### What pressure gives Hf2TiNb2C5 (I4mm) the lattice parameter c we are after

You wanted to know what pressure brings the lattice parameter c of Hf2TiNb2C5 (I4mm) to 22.607 Å, give or take 0.010 Å. I ran PET-OMat-S calculations in UPET to find out. I should mention that I'm limited to 0, 2, 4, 6 and 8 GPa, and runs at any other setting aren't possible.

I started at 2 GPa, which gave 22.540 Å. Because pressure usually shortens the lattice parameters, a value that is too low tells you which side of the range to search. I therefore went to 0 GPa and got 22.600 Å. That falls within the tolerance, so no further runs were needed.